Which of 11 crystals that contain aluminium has a refractive index at 589 nm of 2.627, within 0.030? The refractive index at 589 nm is calculated for one candidate at a time, with HSE06 in VASP. From earlier calculations, we already have the minimum direct gap for each candidate:

| candidate | structure | minimum direct gap (eV) |
|---|---|---|
| LaAlO3 | cubic perovskite | 5.1 |
| AlGaCu2Se4 | I-4 | 1.8 |
| AlAgSe2 | I-42d | 2.3 |
| AlCuO2 | P6_3/mmc | 4.0 |
| Al3B3SbP2N3 | P31m | 1.3 |
| La2ScAlO6 | R-3 | 6.2 |
| AlGaAu2Se4 | I-4 | 0.8 |
| AlCuSe2 | P6_3/mmc | 2.2 |
| Li2AlGaSe4 | I-4 | 3.6 |
| AlGaTeS2 | Pmm2 | 3.3 |
| Sr2TaAlO6 | Fm-3m | 5.2 |

The choice is guided by earlier results. In crystals that contain aluminium, a larger minimum direct gap mostly comes with a lower refractive index at 589 nm.

We start with AlAgSe2. The result is 2.500.

Below target, so the search turns to a smaller minimum direct gap. AlGaCu2Se4 has 1.8 eV and gives 2.863.

By a straight line through the last two points, the target needs a minimum direct gap near 2.1 eV. AlCuSe2 is closest, at 2.2 eV, and gives 2.647.

Close enough. This is the crystal with a result near 2.627, and no more candidates are needed.